**Finding the strain along [11-20] under uniaxial stress that gives SiGe (R-3m) a chosen transverse strain**

At what strain along [11-20] under uniaxial stress does the transverse strain of SiGe (R-3m) reach -0.439 %, within 0.040 %? We answer this with calculations using PBEsol in VASP. Only the following settings are available for runs: -2, -1, +1 and +2 %.

At -2 %, the starting point, the result is 0.416 %.

Here a crystal that is stretched in one direction usually shrinks across it. With the value so far too high, that places the next run at +1 %, and the result there is -0.210 %.

The linear estimate from the last two runs is about +2.1 %. The nearest setting we can use is +2 %, and it yields -0.421 %.

We have reached the target of -0.439 % within the tolerance, which ends the search.